### La2LuAl3O9 (Cmmm): search over pressure for a target lattice parameter c

Target for La2LuAl3O9 (Cmmm): a lattice parameter c of 3.7238 Å, within 0.0020 Å. I change the pressure and calculate each setting with r2SCAN in VASP. Runs are possible at 0, 1.5, 3 and 6 GPa and at no other setting.

Run 1 at 0 GPa: 3.7414 Å. So far the result is too high. I know that pressure usually shortens the lattice parameters, so the next setting to try was 1.5 GPa. It gave 3.7327 Å.

Drawing a straight line through the last two points puts the target near 3.0 GPa. At 3 GPa, the nearest available, the result is 3.7245 Å. That matches 3.7238 Å within tolerance. Done.

Below is each run I described above, listed in the order of running.

```
pressure (GPa)   c (Å)
0               3.7414
1.5             3.7327
3               3.7245
```